The task is set for HfTi3O8 (Pmmm). At which strain along [010] under uniaxial stress does its volume per atom come to 11.089 Å³, within 0.009 Å³? Calculations with r2SCAN in VASP are used to answer this. Runs are possible only at -0.8, 0, +0.8 and +1.6 %.

The search is started at +0.8 %. The result is 11.022 Å³.

The present value is too low. The side to search is set by a known relation: stretching a crystal usually gives it more volume. Accordingly +1.6 % is used. It yields 11.085 Å³.

The tolerance is met, so no further runs are needed.